**Finding the shear strain between [11-20] and [1-100] at which Ti (hcp) reaches a chosen Fermi velocity**

The aim is a Fermi velocity of 2.873 ×10⁵ m/s for Ti (hcp), within 0.004 ×10⁵ m/s, by changing the shear strain between [11-20] and [1-100]. Each setting was calculated with TM, using VASP 6.6.1. Since the calculations can only be done at 0, +1.5, +3 and +4.5 %, the question really comes down to which of these settings gets closest.

A first run at +1.5 % gives 2.856 ×10⁵ m/s. This is below the target. With only one point it is not clear in which direction to move, so I tried +4.5 % next, which gives 2.786 ×10⁵ m/s. That was the wrong direction. On the other side, at 0 %, the value is 2.872 ×10⁵ m/s. This is close enough to the target of 2.873 ×10⁵ m/s, and the search ends after three runs.